Which of the crystals that contain aluminium has the wanted density?

Here we search among 14 crystals that contain aluminium for one with a density of 5.026 g/cm³, within 0.080 g/cm³. Each candidate is calculated in turn with GFN1-xTB in tblite. The mean atomic mass needs no new calculation. The values for all candidates are these:

\begin{tabular}{lrr}
\hline
candidate & structure & mean atomic mass (u) \\
\hline
AlGa6Sb2As5 & Cm & 76 \\
Al3Ga2InAs4P2 & P1 & 58 \\
Al4InP5 & R3m & 38 \\
Al10SbAsP8 & Pm & 36 \\
Al2GaP3 & Cmc2\_1 & 36 \\
AlGa2InP4 & Amm2 & 51 \\
AlGa3In4As2P6 & Pm & 64 \\
AlGaAsP & P3m1 & 51 \\
Al5In2P7 & I-4m2 & 42 \\
Al3Ga4As6P & I-4m2 & 60 \\
Al4GaAs4P & R3m & 51 \\
Al2AsP & Cm & 40 \\
Al6GaP7 & Cm & 32 \\
Al3GaInAs5 & Cm & 64 \\
\hline
\end{tabular}

For crystals that contain aluminium, earlier results suggest that the density is mostly higher where the mean atomic mass is higher. We let this guide the search. We start with AlGa2InP4, which gives 3.678 g/cm³. The value is too low. AlGa3In4As2P6 has a higher mean atomic mass, namely 64 u, so it comes next, giving 4.403 g/cm³. Going by a linear estimate through the last two results, the target lies at a mean atomic mass near 75 u. Among the remaining crystals, AlGa6Sb2As5 is closest with 76 u, and it gives 5.053 g/cm³. The value agrees with the target within the tolerance, and the search is complete after three runs.